The aim is to find the strain along [0001] under uniaxial stress at which Si2GeSn (R3m) has a mean nearest-neighbour distance of 2.472 Å to within 0.001 Å. Each run is a PBE calculation in Quantum ESPRESSO 7.5. Only -1, -0.5, 0, +0.5 and +1 % can be used as settings for the runs.

The search begins at 0 %, with a result of 2.475 Å. The value so far is too high. Since stretching a crystal usually moves its atoms apart, the next run uses -1 %, which gives 2.468 Å.

A straight line through the last two runs reaches the target at about -0.43 %. The nearest available setting is -0.5 %, which gives 2.472 Å. This is within the tolerance, so the search ends after three runs.

Below is a list of all runs, from first to last.

<table>
<tr><th>strain (%)</th><th>mean nearest-neighbour distance (Å)</th></tr>
<tr><td>0</td><td>2.475</td></tr>
<tr><td>-1</td><td>2.468</td></tr>
<tr><td>-0.5</td><td>2.472</td></tr>
</table>